Calculations with PBE in Quantum ESPRESSO 7.5 are used to find the pressure at which Ga4PN3 (P-43m) has a maximum zone-centre phonon frequency without LO shift of 557 cm⁻¹, to within 4 cm⁻¹. No settings other than 0, 5, 10 and 15 GPa were considered in the runs.

Starting at 0 GPa, a value of 534 cm⁻¹ is obtained.

A value that is too low was obtained in the first run, which used the extreme setting. Only one side is therefore left, and 10 GPa is run next, giving 583 cm⁻¹.

From the last two runs, a straight line suggests about 4.7 GPa. The closest setting available is 5 GPa, which yields 560 cm⁻¹.

The target is thus met within the tolerance after three runs.